Which of 13 crystals of space group P1 that contain silicon has a volume per atom of 16.5 Å³, within 0.7 Å³? The volume per atom is calculated with PBE in VASP 6.6.1, one candidate at a time. Already known for all candidates is the mean atomic mass, listed below.

```
candidate    mean atomic mass (u)
Ca4Si3N                     32.32
SiC7                        14.02
NiSi5                       33.19
SiF                         23.54
Si2B3                       17.72
Si3Bi2TeSe2                 98.47
Zr3Al2Si2                   54.83
HfSi3                       65.69
Si5C19                      15.36
Si7N8O2                     20.04
Al2Si                       27.35
Si3B5                       17.29
Si5Pb11C4                  123.38
```

Earlier results for crystals of space group P1 that contain silicon show that those with a higher mean atomic mass mostly have a larger volume per atom, which helps guide the choice.

The search opens with Si3Bi2TeSe2, and the result is 26.3 Å³. Above target. Next is Zr3Al2Si2, chosen for its lower mean atomic mass (54.83 u), and it gives 20.9 Å³. Using a linear estimate, a mean atomic mass of about 19.27 u should hit the target. The best match left is Si7N8O2, with 20.04 u, and its result is 12.2 Å³. Joining the last two results with a straight line suggests a mean atomic mass near 37.24 u. Among those left, NiSi5 is nearest with 33.19 u. It comes out at 16.1 Å³. This crystal meets the target, so the search is done.